At which pressure does the transverse speed of sound of ZnS (zinc blende) reach 2.647 km/s, within 0.010 km/s? Calculations with PBEsol in Quantum ESPRESSO answer this. Runs can only be done at 0, 2.5, 5, 7.5 and 10 GPa. Nothing in between is available.

At 0 GPa, the first calculation yields 2.859 km/s. With the first run at an extreme setting giving too high a value, there was only one way to go, and 5 GPa was run next, giving 2.740 km/s. A straight line through the two latest runs crosses the target at about 8.9 GPa. The run at 10 GPa, nearest to this, gives 2.606 km/s. From a linear estimate through the last two points, the target lies near 8.5 GPa. The closest available setting, 7.5 GPa, yields 2.676 km/s. The target lies between the results for 7.5 GPa and 10 GPa, two neighbouring settings, but neither result is within the tolerance. The closest is 7.5 GPa, with 2.676 km/s. A straight line between the two results reaches 2.647 km/s at about 8.5 GPa.